Finding the right longitudinal speed of sound among crystals of the Cu3Au type

Here the search runs over 13 crystals of the Cu3Au type: the aim is a longitudinal speed of sound of 5.176 km/s, within 0.100 km/s, and each candidate is calculated on its own with PBE in SIESTA. The volume per atom of every candidate is known from earlier calculations and is listed here.

```
candidate  volume per atom (Å³)
TiZn3                     14.68
Li3As                     15.75
Al3Ag                     16.92
AlAu3                     17.30
TaRu3                     14.84
Al3Cu                     15.19
YIn3                      25.21
InAg3                     19.19
Cd3Pd                     18.99
Mg3Al                     21.21
AgPd3                     15.86
InPt3                     16.68
Ir3Si                     14.10
```

The choice is guided by what earlier results show for crystals of the Cu3Au type: those with a larger volume per atom mostly have a lower longitudinal speed of sound.

For AgPd3, the first crystal calculated, the longitudinal speed of sound is 4.227 km/s. That is too low, so the next candidate should have a smaller volume per atom: TiZn3, with 14.68 Å³. It gives 5.134 km/s. This is the crystal being sought, so the search ends here.